Which of the crystals of two elements has the target shear modulus?

Which of 13 crystals of two elements has a shear modulus of 13 GPa, within 2 GPa? We calculate the shear modulus one candidate at a time with PBE in VASP.

The table below lists the volume per atom for each candidate, taken from earlier calculations.

```
candidate            volume per atom (Å³)
Si2Ge (P-3m1)                        21.4
TaRh3 (Cu3Au type)                   14.7
Rb2S (antifluorite)                  40.1
SiGe (Pmm2)                          21.9
Si3Ge (R3m)                          21.2
BaS2 (C2/c)                          29.9
AlAs (Pa-3)                          21.6
NiSi (NiAs type)                     12.9
CaNi2 (cubic Laves)                  15.6
PdSi (NiAs type)                     15.9
Li3As (P6/mmm)                       21.7
TlSe (I4/mcm)                        30.5
HgS (zinc blende)                    27.0
```

Among crystals of two elements, a larger volume per atom has mostly gone with a lower shear modulus in earlier results. We use that to guide the choice.

First up is CaNi2, with a shear modulus of 42 GPa.

Being too high, this points towards a larger volume per atom. The candidate Si3Ge, with a volume per atom of 21.2 Å³, gives 60 GPa.

With Si3Ge, the result went the wrong way despite the rule of thumb. The volume per atom is not the whole story, but we continue. Being too high, this points towards a larger volume per atom. The candidate TlSe, with a volume per atom of 30.5 Å³, gives 9 GPa.

The linear estimate from the last two results is a volume per atom of about 29.8 Å³. We take BaS2, at 29.9 Å³ the nearest one left, and get 14 GPa.

This crystal meets the requirement, which finishes the search after four runs.